Problem: from 13 crystals with the zinc-blende structure, find a crystal with a band gap of 1.354 eV (tolerance 0.090 eV). The band gap is computed with PBEsol in FLEUR for one candidate at a time. Before these calculations, the structures had been relaxed with a different method, PBE.

The mean atomic mass of each candidate is known beforehand. The values are:

| candidate | mean atomic mass (u) |
|---|---|
| TiS | 40 |
| VSi | 40 |
| BP | 21 |
| ScN | 29 |
| TiGe | 60 |
| AgBr | 94 |
| GaP | 50 |
| NbN | 53 |
| AlP | 29 |
| HgTe | 164 |
| SiPb | 118 |
| BeO | 13 |
| InP | 73 |

For crystals with the zinc-blende structure, earlier results suggest that a higher mean atomic mass usually comes with a smaller band gap, so the choice follows that trend.

For NbN, chosen first, the result is 0.000 eV. Since the value falls short of the target, we turn to a crystal with a lower mean atomic mass, BP (21 u). Its result is 1.142 eV. The last two points, taken on a straight line, give about 15 u as the mean atomic mass for the target. The nearest remaining crystal is BeO, at 13 u, and it yields 6.650 eV. After three runs, the search stops. The guiding rule, applied to the results so far, calls for a mean atomic mass between 13 u and 21 u, and no candidate that remains untried has a mean atomic mass in that interval. The nearest value was found for BP: 1.142 eV.